Which biaxial strain in the (001) plane gives TaNbAs2 (Imm2) the in-plane stress we want?

I want the in-plane stress of TaNbAs2 (Imm2) to come to -3.169 GPa, within 0.300 GPa, and I search for the biaxial strain in the (001) plane that achieves this with optB88-vdW calculations in SIESTA. You can choose among -1, -0.5, +0.5 and +1 %, since these are the settings at which runs can be done.

I begin with -0.5 %, which yields -1.513 GPa.

The current result is too high. I use the fact that more stretching needs more tensile stress to choose the side, and run -1 %. The result is -2.993 GPa. That is within the tolerance, which ends the search.